Using VASP 6.6.1 with PBEsol, we determined which pressure brings the density of BaCd2S3 (Cmmm) to 4.797 g/cm³, allowing a deviation of 0.020 g/cm³. Runs are available at 0, 1, 2 and 4 GPa and at no other settings.

At 0 GPa, the calculated value is 4.661 g/cm³.

Given that pressure raises the density, and that the value found so far is too low, the search continues at 2 GPa. The result there is 4.923 g/cm³.

From the last two runs, a linear estimate puts the target at approximately 1.0 GPa. At 1 GPa, the closest available setting, the value is 4.798 g/cm³.

With the target of 4.797 g/cm³ now matched within the tolerance, the search ends after three runs.